We search 9 crystals that contain antimony for an effective hole mass of 0.34 mₑ, within 0.01 mₑ. Candidates are calculated one by one with PBE in Elk 10.4.9. PBEsol was used for the relaxation that preceded these calculations.

From earlier calculations, the candidates have these band gaps:

```
candidate	structure	band gap (eV)
Sr3SbCl3	Pm-3m	1.6
Al3InSb2As2	P-4m2	0.9
GaAlSb2	P-4m2	0.5
Li3Sb	Fm-3m	0.7
LiSbS2	P-3m1	1.0
Al4Sb3As	P-43m	0.8
AlSb	zinc blende	1.2
Al2SbP	P-4m2	0.6
Ca6Sb2AsN	Fm-3m	0.6
```

Among crystals that contain antimony, those with a larger band gap mostly have a larger effective hole mass, according to earlier results. The search follows this.

Starting with Al2SbP, we obtain 0.24 mₑ. This lies below the target. We move to a larger band gap and pick Al4Sb3As (0.8 eV). It gives 0.18 mₑ. With Al4Sb3As, the value moved away from the target. So the band gap does not settle the result by itself. We keep searching. Since the value is too low, the next candidate has a larger band gap. That is AlSb, with 1.2 eV. Its result is 0.18 mₑ. Since the value is too low, the next candidate has a larger band gap. That is Sr3SbCl3, with 1.6 eV. Its result is 0.34 mₑ. The target was 0.34 mₑ, and this crystal meets it. We stop after four runs.